In this example we want to find the biaxial strain in the (001) plane at which the mean nearest-neighbour distance of Sr2ZrVO6 (P4/mmm) comes to 2.1594 Å, within 0.0030 Å. We answer this with calculations using PBE in the unnamed code. Only 0, +1.5, +3 and +4.5 % are available as settings for the runs, and any answer must be chosen from among them.

At 0 %, the starting point of the search, the result is 2.1381 Å. Since the result so far is too low and since stretching a crystal usually moves its atoms apart, the sensible next step is +1.5 %. Running it gives 2.1540 Å.

That step helped, though not enough. Going further, to +3 %, we get 2.1672 Å. The search stops at this point because the target 2.1594 Å falls between the results of the neighbouring settings +1.5 % and +3 %, and both lie outside the tolerance. The closer one is +1.5 %, giving 2.1540 Å. Interpolating along a straight line between the two results places the target at about +2.1 %.